# Which share of Sb replaced by P gives AlSb (zinc blende) the heat capacity at 300 K we want?

The task is to find the share of Sb replaced by P at which AlSb (zinc blende) has a heat capacity at 300 K of 22.76 J/(K·mol of atoms), within 0.10 J/(K·mol of atoms), using PBEsol calculations in VASP 6.6.1. Here the choice is restricted: a run can be set up at 0, 25, 50, 75 and 100 %, but nowhere else.

The first run, at 25 %, gives 22.40 J/(K·mol of atoms). With the value too low and no direction yet known, the next calculation goes to 75 %. It returns 21.37 J/(K·mol of atoms).

Going by a straight line through the last two runs, the target should be near 8 %. The nearest setting, 0 %, produces 22.82 J/(K·mol of atoms). This lands close enough to the target of 22.76 J/(K·mol of atoms), and the search stops there.